Problem: find the biaxial strain in the (10-10) plane for which the density of IrRu (WC type) equals 18.049 g/cm³ within a tolerance of 0.020 g/cm³. Calculations use PBEsol in Quantum ESPRESSO 7.5. Consider only -1, -0.5, 0, +0.5 and +1 %, since runs at any other setting are not possible here.

We begin at 0 % and obtain 17.806 g/cm³. With the value too low, the next setting is chosen on the side indicated by the fact that stretching a crystal usually lowers its density. This is -0.5 %, and the result is 17.929 g/cm³. From the last two runs, a linear estimate gives -0.99 %. The run at the nearest setting, -1 %, yields 18.052 g/cm³. The result is within the tolerance of the target value, so no further run is needed. The search took three runs.